This search varies the biaxial strain in the (0001) plane for SiO2 (P3_121). The target is a minimum direct gap of 5.89 eV, give or take 0.01 eV. The calculations use PBEsol in Quantum ESPRESSO 7.5. Structure relaxation was done separately, with PBE. Runs are possible only at 0, +1.5, +3 and +4.5 %.

We start at +4.5 %. The result is 5.69 eV. The first run at an extreme setting gave a value that was too low. This leaves settings on one side only. We therefore try +3 %. The result is 5.73 eV. That step helped, but not enough. We go on to +1.5 %. There the value is 5.85 eV. The direction was right, the step too short. So we continue to 0 %. The result is 5.90 eV. This is within the tolerance of the target, 5.89 eV. The search ends here, after four runs. Exactly 5.89 eV would fall at about +0.30 %, interpolated between the runs.

The runs appear below in the order in which they were carried out.

\begin{tabular}{lr}
\hline
strain (\%) & minimum direct gap (eV) \\
\hline
4.5 & 5.69 \\
3 & 5.73 \\
1.5 & 5.85 \\
0 & 5.90 \\
\hline
\end{tabular}